Suppose we want a crystal with a band gap of 0.63 eV, give or take 0.10 eV, among 13 crystals of space group P2. We calculate the band gap of the candidates one by one with PBEsol, using Quantum ESPRESSO 7.5. Before these calculations, the structures had been relaxed with another method, PBE.

We do not need to calculate the mean atomic mass, because it is already known for all candidates, and the table lists it.

```
candidate   mean atomic mass (u)
TiSiGe                        50
ZrHfGe2S8                     56
ZrHfTiGeO8                    43
GePbCO6                       43
AlGaCdS4                      48
ZrHfGe2O8                     45
Sc2TaNbO8                     41
LiAlW2O8                      44
Co2ReWO8                      51
ZrHfGe2Se8                    87
Co2WMoO8                      44
ZrSiGeO6                      32
AlAgMo2O8                     38
```

Our choice was guided by earlier results for crystals of space group P2, which show that those with a higher mean atomic mass mostly have a smaller band gap.

1. First we calculate LiAlW2O8, which gives 3.02 eV.
2. Since we are above the target, we look for a higher mean atomic mass. For ZrHfGe2S8 it is 56 u, and the result is 1.12 eV.
3. This is too high, so we next take a crystal with a higher mean atomic mass: ZrHfGe2Se8, whose mean atomic mass is 87 u. It gives 0.56 eV.

So this is the crystal that was sought, and the search ends at this point.